Target: a band gap of 0.16 eV within 0.04 eV, among 11 crystals of space group R3m that contain sulfur. Each candidate is calculated in turn with SCAN in VASP. Structures had been relaxed with PBE before these calculations.

The candidates, with their known mean atomic mass:

| candidate | mean atomic mass (u) |
|---|---|
| GeSnTeS | 87.8 |
| ZnHgSeS | 94.3 |
| CrAgSeS | 67.7 |
| ZnCd4Te3S2 | 96.2 |
| Hg5Te4S | 154.5 |
| SrSnS3 | 60.5 |
| KNbS3 | 45.6 |
| LiAlS2 | 24.5 |
| CdSnTeS | 97.7 |
| HgPbTeS | 141.9 |
| TaAu3Se3S | 130.1 |

The choice is guided by earlier results for crystals of space group R3m that contain sulfur: where the mean atomic mass is higher, the band gap is mostly smaller. First candidate: Hg5Te4S, giving 0.00 eV. To bring the value up, HgPbTeS with a lower mean atomic mass (141.9 u) is calculated next: 0.16 eV. This crystal meets the target 0.16 eV within the tolerance and ends the search after two runs.